The goal: among 12 crystals that contain tellurium, find a minimum direct gap of 0.407 eV. Within 0.050 eV is fine. The minimum direct gap comes from optB88-vdW, run in CP2K, candidate by candidate. Earlier calculations gave the formation energy for every candidate. The table lists them.

| candidate | structure | formation energy (eV/atom) |
|---|---|---|
| Hf4TeSe7 | Cm | −1.3881 |
| MoTeS | R3m | −0.5804 |
| MgZn3Te4 | P3m1 | −0.5698 |
| Ca4Te3S | Pm-3m | −1.8956 |
| GeSnBi2Te5 | R3m | −0.2122 |
| Mo4TeSe4S3 | P3m1 | −0.7077 |
| W3Te5S | Cm | −0.1923 |
| WMo3Te8 | Imm2 | −0.1407 |
| CsLaTe2 | R-3m | −1.5881 |
| Sc2TeSe2 | R3m | −1.6138 |
| CsLuCdTe3 | Cmcm | −1.1067 |
| Mo2TeSe3 | P3m1 | −0.5085 |

Here is a useful trend. Among crystals that contain tellurium, when the formation energy is higher, the minimum direct gap is mostly smaller. Earlier results show this. We follow it.

We start with Ca4Te3S. Its minimum direct gap comes out at 1.752 eV. Above target. Next is GeSnBi2Te5, whose formation energy is higher, at −0.2122 eV/atom. We get 0.402 eV. That is close enough to 0.407 eV. We are done after two runs.